Calculations with PBEsol in FLEUR were made one candidate at a time to find which of 16 crystals that contain aluminium had a minimum direct gap of 0.98 eV, with a tolerance of 0.08 eV. Before these calculations, the structures had been relaxed with a different method, PBE. The values of the mean atomic mass, known in advance for each candidate, are collected below.

| candidate | structure | mean atomic mass (u) |
|---|---|---|
| AlInO3 | I4/mcm | 38.0 |
| YAl2N3 | P-3m1 | 30.8 |
| CdAl2O4 | spinel | 32.9 |
| AlGa2As2P | I-4m2 | 57.9 |
| AlIn3N4 | Pm-3m | 53.4 |
| LaAl2BiO6 | I-42m | 49.8 |
| Al3AsP2 | Imm2 | 36.3 |
| AlInAsP | R3m | 61.9 |
| Y3Al3Ga2N8 | P3m1 | 37.4 |
| Al2SbP | P-4m2 | 51.7 |
| Al3InN4 | Pm | 31.5 |
| AlGaCu2O4 | P-3m1 | 36.0 |
| Al2InN3 | P-3m1 | 35.1 |
| AlCuSiSe4 | I-4 | 62.1 |
| Al2InSb3 | P3m1 | 89.0 |
| Al2GaInN4 | P3m1 | 36.8 |

Earlier results for crystals that contain aluminium had shown that those with a higher mean atomic mass mostly had a smaller minimum direct gap, and this guided the choice. A first calculation, for Al2InN3, gave a minimum direct gap of 2.67 eV. Since the result was too high, the search moved to AlInAsP, a crystal with a higher mean atomic mass of 61.9 u. Its value was 0.56 eV. A straight line through the last two results put the target at a mean atomic mass of about 56.6 u. Of the candidates left, AlGa2As2P came nearest, at 57.9 u, and it gave 1.00 eV. It was thus the crystal that had been looked for, with a result matching the target of 0.98 eV.